The task is to tune the strain along [010] under uniaxial stress for TiSiGe (Fdd2) until its volume per atom is 15.094 Å³, give or take 0.006 Å³. Each run is a MACE-MPA-0 calculation in MACE. The available settings are 0, +0.5, +1 and +1.5 %. No other values can be run.

At 0 %, the first run gives 15.021 Å³.

The value so far is too low. Since stretching a crystal usually gives it more volume, the next setting is +0.5 %. It gives 15.057 Å³.

From the last two runs, a linear estimate gives about +1.01 %. The closest setting we can use is +1 %. This gives 15.094 Å³.

This is within the tolerance. The search ends after three runs.

For reference, the full list of runs follows. They are in the order they were done.

```
strain (%)  volume per atom (Å³)
0                         15.021
0.5                       15.057
1                         15.094
```